This section searches 13 crystals of space group Pm-3m for one with a linear thermal expansion coefficient at 300 K of 23.29 ×10⁻⁶/K, within 1.00 ×10⁻⁶/K, calculating one candidate at a time with PET-OMAD-S in UPET.

Earlier calculations give the following values of Debye temperature for the candidates.

| candidate | elastic Debye temperature (K) |
|---|---|
| CsRb3Br4 | 131.41 |
| Ti3PbB | 398.42 |
| Ca4Se3S | 349.03 |
| Y4Se3S | 270.47 |
| CdPb3F8 | 227.00 |
| ZrHf3C4 | 523.42 |
| Sc3SnC | 514.92 |
| Cs3RbF4 | 180.84 |
| KNa3Br4 | 201.31 |
| BaSr3Cl8 | 217.37 |
| Zr3InN4 | 562.06 |
| Ti3AlN4 | 933.03 |
| Ba4TeSe3 | 192.05 |

For crystals of space group Pm-3m, earlier results point to a trend: a higher Debye temperature mostly comes with a smaller linear thermal expansion coefficient at 300 K. The choice of candidates follows it.

Starting with CsRb3Br4, the calculation gives 40.52 ×10⁻⁶/K. For Ti3PbB, chosen for its higher Debye temperature of 398.42 K after a result that was too high, the calculation gives 6.02 ×10⁻⁶/K. Linear estimate from the last two results: a Debye temperature of about 264.76 K. Nearest among those left is Y4Se3S with 270.47 K. Its result is 18.54 ×10⁻⁶/K. The last two results, joined by a straight line, point to a Debye temperature of about 221.93 K. Taking BaSr3Cl8 (217.37 K), the closest remaining, gives 23.95 ×10⁻⁶/K. Since the result falls within the tolerance of the target, this crystal is the answer and the search ends.